Calculations with SCAN in GPAW serve to determine the biaxial strain in the (001) plane at which GaAlAs2 (P-4m2) reaches a minimum direct gap of 1.44 eV, within 0.01 eV. Calculations can be carried out only at the following settings: -2, -1, 0, +1 and +2 %.

The search starts at 0 %, which gives 1.42 eV.

Too low so far. With only one run the direction is unknown, so +2 % is tried next and gives 1.14 eV.

Wrong direction. At −2 %, on the other side, the result is 1.52 eV.

Next, a linear estimate through the last two runs gives about −1.2 %, so the run is made at −1 %, the nearest available. It gives 1.47 eV.

Since −1 % and 0 % are adjacent settings whose results enclose the target of 1.44 eV, no further setting can be tried, and neither result is within the tolerance. The closest value is 1.42 eV, from 0 %. By linear interpolation, the target would be reached at about −0.4 %.